# Screening crystals of two elements for a target band gap

Among 9 crystals of two elements, the aim is a band gap of 6.1 eV (tolerance 0.2 eV). Candidates are calculated one by one using r2SCAN+D3(BJ) in VASP. The structures used here were obtained from an earlier relaxation with PBE.

The following table gives the known mean atomic mass of every candidate.

| candidate | structure | mean atomic mass (u) |
|---|---|---|
| MgTe | wurtzite | 76.0 |
| AuO2 | Fd-3m | 76.3 |
| SnO2 | I4_1/amd | 50.2 |
| SiO2 | P6_222 | 20.0 |
| GeO2 | I-4m2 | 34.9 |
| AgAu4 | Immm | 179.2 |
| SiO2 | I4/mmm | 20.0 |
| Cu3Sn | P6_3/mmc | 77.3 |
| InSb | wurtzite | 118.3 |

For crystals of two elements, a smaller band gap has mostly been found together with a higher mean atomic mass, and the selection relies on this.

The first candidate is GeO2, with a band gap of 4.2 eV. This is too low, so a crystal with a lower mean atomic mass follows: SiO2 (P6_222), with 20.0 u. It gives 6.1 eV. This is the crystal sought, and the search ends after two runs.